**Screening crystals that contain barium by formation energy**

The question is which of 12 crystals that contain barium has a formation energy of -1.122 eV/atom, within 0.100 eV/atom. We calculate the formation energy one candidate at a time, with MACE-MPA-0 in MACE 0.3.16.

The following table lists the mean nearest-neighbour distance for each candidate, taken from earlier calculations.

```
candidate             mean nearest-neighbour distance (Å)
BaCaTi2O6 (Pm)                                     2.0284
Ba4SiGe3O12 (P1)                                   1.9099
BaCaAl4Si2Pb2 (P3m1)                               2.7085
Ba2LaNbO6 (P4/mmm)                                 2.3019
BaNi2As2 (I4/mmm)                                  2.5745
Ba2TaBiS6 (Fm-3m)                                  2.7096
BaCaSn2O6 (Fm-3m)                                  2.2351
BaAgBi (P6_3/mmc)                                  3.1696
Ba2YNbO6 (Fm-3m)                                   2.2491
Ba2CaSn3O9 (Cmmm)                                  2.2306
BaZr2PbO6 (I-42m)                                  2.2533
Ba2SrZrTi2O9 (Cmmm)                                2.1659
```

Earlier results for crystals that contain barium show that those with a larger mean nearest-neighbour distance mostly have a higher formation energy, and this guides the choice.

The search begins with BaZr2PbO6, whose formation energy turns out to be -2.978 eV/atom. That is too low, so we turn to a crystal with a larger mean nearest-neighbour distance: Ba2TaBiS6, whose mean nearest-neighbour distance is 2.7096 Å. It gives -1.186 eV/atom. So this is the crystal in question, and no further candidates need to be checked.